Calculations with PET-OMat-S in UPET were used to find, among 16 films that contain antimony, one whose surface energy is 0.524 J/m², within 0.040 J/m². One candidate was calculated at a time. For each candidate the mean nearest-neighbour distance was known beforehand from earlier calculations, as shown in the following table.

| candidate | crystal structure | film | mean nearest-neighbour distance (Å) |
|---|---|---|---|
| AlGa2Sb2As(100) | Imm2 | 6.4 Å | 2.59 |
| FeSbTe(001) | P2_1/c | 17.6 Å | 2.50 |
| GaAlSb2(11-20) | R3m | 6.6 Å | 2.68 |
| InBiSbAs(11-20) | R3m | 6.2 Å | 2.87 |
| In3SbP2(100) | I-4m2 | 6.5 Å | 2.63 |
| BiSbTe2Se(010) | Cm | 8.5 Å | 2.77 |
| AlIn2Sb3(100) | I-4m2 | 9.1 Å | 2.78 |
| B3SbAs2(010) | Imm2 | 20.9 Å | 2.11 |
| PdSb2(111) | Pa-3 | 11.2 Å | 2.71 |
| CdAuSb(110) | half-Heusler | 9.4 Å | 2.83 |
| AuSb2(001) | Pa-3 | 10.0 Å | 2.73 |
| Al6SbAs4P(010) | Cm | 12.3 Å | 2.45 |
| Ga2SbP(11-20) | R-3m | 3.7 Å | 2.45 |
| B5SbAs4(11-20) | R3m | 5.2 Å | 2.06 |
| SnSb(100) | I-4m2 | 9.1 Å | 3.04 |
| Ga3Sb2As(11-20) | P3m1 | 6.4 Å | 2.58 |

For films that contain antimony, a larger mean nearest-neighbour distance has been found in earlier results to go mostly with a lower surface energy. The choice was guided by this. The first candidate taken was In3SbP2(100), and its surface energy came out as 0.478 J/m². Too low, so the search moved to a smaller mean nearest-neighbour distance, choosing AlGa2Sb2As(100) at 2.59 Å. It gave 0.527 J/m². This lies within the tolerance, and the search was stopped after two runs, with this crystal as the result.